Finding the biaxial strain in the (100) plane at which LuScTa2O8 (P2) reaches a target band gap

Here the biaxial strain in the (100) plane is varied until the band gap of LuScTa2O8 (P2) comes to 4.061 eV, allowing 0.004 eV either way. Each run is a PBEsol calculation in CP2K. Before these calculations, the structures had been relaxed with a different method, r2SCAN. The set of settings is fixed at -0.75, 0, +0.75 and +1.5 %, and runs outside that set are not possible.

A first run at 0 % comes out at 4.086 eV. Too high so far. To see which way the value moves, a second run at +0.75 % is needed, and it gives 4.059 eV. That falls within the tolerance around the target, which ends the search.